Target density: a search over crystals of three elements

Among 13 crystals of three elements, which reaches a density of 2.5 g/cm³ to within 0.1 g/cm³? Calculations with VASP 6.6.1 at the PBE level, one crystal at a time, decide it. Known values of the mean atomic mass for the candidates:

\begin{tabular}{lrr}
\hline
candidate & structure & mean atomic mass (u) \\
\hline
InBiSe4 & I222 & 106.61 \\
In2SbN3 & P-6m2 & 65.57 \\
ZnGe2N4 & Imm2 & 38.10 \\
Ga2SnO4 & I-42m & 46.02 \\
Cd3HgS4 & I-42m & 83.26 \\
MgSi2N2 & C2/m & 21.70 \\
MgZr2N & P-3m1 & 55.19 \\
Li2AlO2 & I4/mmm & 14.57 \\
Li3Be4P & P6/mmm & 10.98 \\
CsZn4Mo & P-6m2 & 81.73 \\
Zr2Si2C & P6/mmm & 50.13 \\
MnCuAs & P4/nmm & 64.47 \\
Ga2SnH6 & Fm-3m & 29.36 \\
\hline
\end{tabular}

Following earlier results for crystals of three elements, in which a higher mean atomic mass mostly came with a higher density, the choice is made accordingly.

For ZnGe2N4, the first candidate, the result is 5.5 g/cm³. Too high. Next is Li3Be4P, with the lower mean atomic mass of 10.98 u, giving 1.2 g/cm³. A straight line through the last two results puts the target at a mean atomic mass of about 19.18 u. Closest among those left is MgSi2N2 (21.70 u), which gives 2.6 g/cm³. That matches 2.5 g/cm³ within tolerance, and this crystal is the one looked for, found after three runs.